Goal: find the biaxial strain in the (001) plane at which Si2CN4 (Aea2) has a minimum direct gap of 4.23 eV (±0.01 eV). All runs used PBE in Quantum ESPRESSO. Runs are only available at 0, +1.2, +2.4 and +3.6 %.

The first run, at +1.2 %, gives 4.40 eV. Too high, but one run can't show which way to move. A second run at +3.6 %: 4.23 eV. Close enough to 4.23 eV, so that ends the search after two runs.